This section follows a search among 11 crystals that contain tellurium for an effective hole mass of 0.249 mₑ, within 0.010 mₑ, in which the candidates are calculated one at a time with HSE06 in VASP.

As a starting point, the following table lists the minimum direct gap for each candidate, as known from earlier calculations.

| candidate | minimum direct gap (eV) |
|---|---|
| In4GeP2Te (I-42m) | 0.58 |
| Ag2HgSiTe3O (Cm) | 1.33 |
| AlAgTe2 (P3m1) | 1.16 |
| Ag2SiTe3 (Cmc2_1) | 1.37 |
| Ca5TeSe4 (I4/m) | 3.35 |
| In2Ag2TeSe3 (C2) | 0.96 |
| GaAgHg2Te4 (I-42m) | 0.55 |
| Ge3PbTe4 (R3m) | 1.06 |
| GeTe (R3m) | 1.01 |
| GaCuTe2 (I-42d) | 1.32 |
| Ga2Au2TeS3 (C2) | 1.62 |

In earlier results for crystals that contain tellurium, the minimum direct gap and the effective hole mass have mostly risen together, so that a larger minimum direct gap points to a larger effective hole mass. This serves as a guide for the search.

1. The search starts with In4GeP2Te, and the result is 0.110 mₑ.
2. The value is below the target, and the next candidate is therefore Ag2HgSiTe3O, whose minimum direct gap of 1.33 eV is larger. Its result is 0.419 mₑ.
3. Joining the last two results by a straight line suggests a minimum direct gap of about 0.92 eV for the target. Among the crystals not yet calculated, In2Ag2TeSe3, with 0.96 eV, lies nearest, and its result is 0.241 mₑ.

That agrees with 0.249 mₑ within the tolerance, so this crystal is the one we were looking for.